# Search among crystals that contain iridium for a target density

This entry searches 11 crystals that contain iridium for one with a density of 12.230 g/cm³, within 0.300 g/cm³. Candidates are calculated one by one with LDA in GPAW. The table lists the mean atomic mass of all candidates, known beforehand.

```
candidate	mean atomic mass (u)
Ga2CuIr (Heusler)	99
ZrInIr4 (F-43m)	162
AgIr3 (Cu3Au type)	171
TiCoNiIr (Pmmm)	89
AgIrWMo (Pmm2)	145
HfIr (P4/mmm)	185
Al4Ni2AgIr (P4/mmm)	66
TaMnAlIr (F-43m)	114
TiIrSb (half-Heusler)	121
ZrGaIr4 (F-43m)	155
Li6Zn2Ir6GeSn (Fmm2)	95
```

For crystals that contain iridium, mean atomic mass and density mostly rise together: a higher mean atomic mass, a higher density. This guides which candidate comes next. The first candidate is TaMnAlIr. Its density is 13.924 g/cm³. Above the target. A lower mean atomic mass is needed, so Li6Zn2Ir6GeSn comes next, with 95 u. Its result is 11.897 g/cm³. The last two results, joined by a straight line, point to a mean atomic mass of about 98 u. Ga2CuIr, at 99 u, is the closest left. It gives 12.343 g/cm³. This crystal meets the target. Done.